Among 11 tin-doped crystals, the aim was to find one with a maximum gap near the Fermi level of 2.414 eV within 0.070 eV. The maximum gap near the Fermi level was calculated for one candidate at a time with PBEsol in the unnamed plane-wave code.

The distance to the site's neighbours of each candidate, known from earlier calculations, is listed below.

```
candidate   crystal structure                      defect  mean distance to neighbours (Å)
BaLaAlS4               P2_1/m  Sn-doped, cell of 28 atoms                             2.47
Ti3PbO7                P2_1/m  Sn-doped, cell of 44 atoms                             2.39
AlSb              zinc blende  Sn-doped, cell of 32 atoms                             2.64
Na2Al3AgO6               C2/m  Sn-doped, cell of 48 atoms                             2.08
MgZn3O4                    Cm  Sn-doped, cell of 48 atoms                             2.18
AlGaInP3               C222_1  Sn-doped, cell of 24 atoms                             2.56
ZnO                  wurtzite  Sn-doped, cell of 36 atoms                             2.16
ZnSiN2                 Pna2_1  Sn-doped, cell of 32 atoms                             2.02
In2O3                    Ia-3  Sn-doped, cell of 40 atoms                             2.10
CdTe                 wurtzite  Sn-doped, cell of 36 atoms                             3.03
NbGa2SbO8                  Cm  Sn-doped, cell of 48 atoms                             2.06
```

The choice was guided by earlier results for tin-doped crystals, in which a larger distance to the site's neighbours mostly went with a smaller maximum gap near the Fermi level.

A first calculation for Sn-doped Na2Al3AgO6 yielded a maximum gap near the Fermi level of 1.833 eV. The next candidate, Sn-doped ZnSiN2, was chosen for its smaller distance to the site's neighbours of 2.02 Å, because the previous value was too low. It gave 2.829 eV. The result was too high, so a crystal with a larger distance to the site's neighbours was chosen next: Sn-doped NbGa2SbO8, with a distance to the site's neighbours of 2.06 Å. It gave 1.949 eV. No further candidate was calculated. Taken together, the results and the search rule indicated distance to the site's neighbours between 2.02 Å and 2.06 Å for the wanted crystal, yet no untried candidate had a value there. Of all the results, that of Sn-doped ZnSiN2 came closest, with 2.829 eV.